We search 8 crystals of three elements for a minimum direct gap of 1.86 eV, within 0.09 eV. Each candidate is calculated in turn with HSE12s in the unnamed code. A separate relaxation with r2SCAN gave the crystal structures used here.

The mean atomic mass of each candidate is already known. The table lists it.

```
candidate        mean atomic mass (u)
ZnBeS2 (I-42d)                  34.63
Zn5Cd2S7 (R3m)                  55.44
Zn5Cd2Se7 (R3m)                 78.89
MgZnS2 (I-42d)                  38.45
CdZnS2 (I-42d)                  60.48
Zn5Cd2Te7 (R3m)                103.21
SrCaSb (I4/mmm)                 83.15
ZnGeO3 (R3c)                    37.20
```

Earlier work on crystals of three elements shows a trend. A higher mean atomic mass mostly comes with a smaller minimum direct gap. The next candidate is chosen with this in mind.

1. The first candidate is CdZnS2. Its minimum direct gap comes out at 2.72 eV.
2. Since the result is too high, SrCaSb comes next. Its mean atomic mass of 83.15 u is higher. The calculation gives 0.68 eV.
3. This is too low. So a crystal with a lower mean atomic mass is next: Zn5Cd2Se7, with a mean atomic mass of 78.89 u. It gives 1.95 eV.

This is the crystal that was looked for. The search took three runs.